### Which of the films with (010) faces that contain sulfur has the electron affinity I want?

My aim was a crystal with an electron affinity of 3.53 eV, within 0.09 eV, chosen from 12 films with (010) faces that contain sulfur. I calculated each candidate's electron affinity in turn with HSE06@PBE in GPAW. I used crystal structures that had already been relaxed with r2SCAN. Before choosing, it helps to look at the band gap of the candidates, which earlier calculations have already supplied. The table below gathers them.

```
candidate         crystal structure    film  band gap (eV)
Zn3SeS2(010)                   Imm2  17.3 Å            3.0
Cd3SeS2(010)                   Imm2  12.6 Å            2.1
Mg2Zn4Te3S3(010)                 Cm  18.5 Å            2.2
MgPbS2(010)                    Pmmn  11.4 Å            2.2
PbSnS2(010)                    Amm2   8.2 Å            1.7
KCSN(010)                      Pbcm   9.9 Å            5.3
PbSO3(010)                   P2_1/m   5.3 Å            4.4
Zn2BeTeS2(010)                 Imm2   5.9 Å            1.7
TlBS3(010)                   P2_1/c   5.9 Å            3.1
InAgS2(010)                  Pna2_1  12.3 Å            2.1
BiSI(010)                      Pnma   4.2 Å            3.0
Ag2SO4(010)                    Fddd  11.3 Å            3.0
```

For films with (010) faces that contain sulfur, earlier results show a clear tendency: a larger band gap mostly comes with a smaller electron affinity. I let this guide the choice. The search opens with Zn2BeTeS2(010), whose electron affinity turns out to be 3.64 eV. The value is too high, so the next candidate has a larger band gap: Cd3SeS2(010), at 2.1 eV, giving 4.31 eV. With Cd3SeS2(010), the value went the wrong way despite the rule of thumb. Clearly the band gap is not the whole story, and the search continues. Since the value is too high, I chose Zn3SeS2(010), with a band gap of 3.0 eV, which is larger. The result is 3.53 eV. That value is what I was looking for, so the search ends with this crystal.